Calculations with SevenNet-0 in SevenNet 0.13.0 are used to identify which of 10 crystals that contain silicon has a formation energy of -2.0537 eV/atom, within 0.0700 eV/atom. The candidates are treated one at a time.

Values of the mean nearest-neighbour distance, known from earlier calculations, are tabulated below for all candidates.

```
candidate    structure  mean nearest-neighbour distance (Å)
ScInSi2O7         C2/c                               1.7280
Ni2PdRuSi4          Pm                               2.3809
CaLi4CdSi2        R-3m                               2.6933
CoNiSi2           P2_1                               2.3222
PdPt3Si3Ge          Pm                               2.4465
LaPd2Si2        I4/mmm                               2.6209
ZrNbSi4           P2/c                               2.6128
Ni4PtSi10         R-3m                               2.3407
Ni4Pt3IrSi8         Pm                               2.3603
SiGe3O8           Imm2                               1.8461
```

In earlier results for crystals that contain silicon, the mean nearest-neighbour distance and the formation energy mostly rise together: a larger mean nearest-neighbour distance goes with a higher formation energy. This is used to select candidates.

A first calculation for Ni2PdRuSi4 yields -0.5640 eV/atom. This is too high, so a crystal with a smaller mean nearest-neighbour distance is taken next: ScInSi2O7, whose mean nearest-neighbour distance is 1.7280 Å. It gives -2.7460 eV/atom. A straight line through the last two results puts the target at a mean nearest-neighbour distance of about 1.9352 Å. Of those left, SiGe3O8 comes nearest (1.8461 Å), and it gives -1.8842 eV/atom. The search ends here without a match. Taken together with the guiding rule, the results so far place the mean nearest-neighbour distance of the wanted crystal between 1.7280 Å and 1.8461 Å, yet none of the untried candidates falls in this interval. The closest result, obtained after three runs, was that of SiGe3O8, at -1.8842 eV/atom.